Here I look among 9 crystals of three elements for one with a bulk modulus of 128 GPa within 7 GPa, calculating each candidate in turn with PET-OMAD-S in UPET.

Here is the volume per atom of each candidate as known from earlier calculations.

| candidate | structure | volume per atom (Å³) |
|---|---|---|
| Zr2TiOs3 | P-3m1 | 16.254 |
| Y2InN3 | I4/mmm | 13.789 |
| Ti2GaB | P6_3/mmc | 14.318 |
| AlCu2Ag | Pm | 13.628 |
| BaZn2Si2 | I4/mmm | 19.809 |
| CaLiAs | P-62m | 20.301 |
| AgSbTe2 | R-3m | 26.977 |
| KCu2Se2 | I4/mmm | 20.636 |
| AlBN2 | P3m1 | 8.219 |

Earlier results for crystals of three elements show that those with a larger volume per atom mostly have a lower bulk modulus. I use this to choose the next candidate. First I calculate KCu2Se2: 38 GPa. To bring the value up I need a smaller volume per atom, so I calculate Ti2GaB (14.318 Å³) and find 111 GPa. I draw a straight line through the last two results. It meets the target at a volume per atom near 12.847 Å³, so I take AlCu2Ag, with 13.628 Å³, and get 125 GPa. This is the crystal I was looking for, found after three runs.